### Determination of the share of Al replaced by In that sets the entropy at 298 K of AlSb (zinc blende)

Target: an entropy at 298 K of 39 J/(K·mol of atoms) for AlSb (zinc blende), within 1 J/(K·mol of atoms). Parameter: share of Al replaced by In. Method: PBEsol in VASP. Runs are limited to 0, 25, 50, 75 and 100 %.

The search starts at 75 %, with a result of 42 J/(K·mol of atoms).

The value is too high, and the direction of change is not yet known, so a second run is made at 50 %, giving 39 J/(K·mol of atoms). The result is within the tolerance, so no further runs are needed. Total: two runs.